### Searching crystals of space group P4/mmm for a given density

The candidates are 10 crystals of space group P4/mmm. The goal is a density of 4.53 g/cm³, within 0.20 g/cm³. Each candidate is calculated separately with PBEsol in VASP.

The mean atomic mass of every candidate is already known and is listed below.

| candidate | mean atomic mass (u) |
|---|---|
| Sr5AlIn4 | 92 |
| SiSnSb2 | 98 |
| ZrHfSiC | 77 |
| TaAl5CuW | 70 |
| Cu2AgPt | 108 |
| WTeS6 | 63 |
| Cd4Se3S | 90 |
| CaCrO2 | 31 |
| LaMnSi2 | 63 |
| Al2NiCu | 44 |

The choice of candidates is guided by earlier results for crystals of space group P4/mmm. In these, the density is mostly higher when the mean atomic mass is higher.

The search starts with TaAl5CuW. The result is 7.86 g/cm³. This result is too high. The next candidate therefore has a lower mean atomic mass. It is Al2NiCu, with a mean atomic mass of 44 u. Its result is 5.96 g/cm³. The target is lower than this result. The next choice is CaCrO2, whose mean atomic mass is lower, at 31 u. It gives 4.40 g/cm³. Its result matches the target of 4.53 g/cm³ within the tolerance. This crystal is the one sought.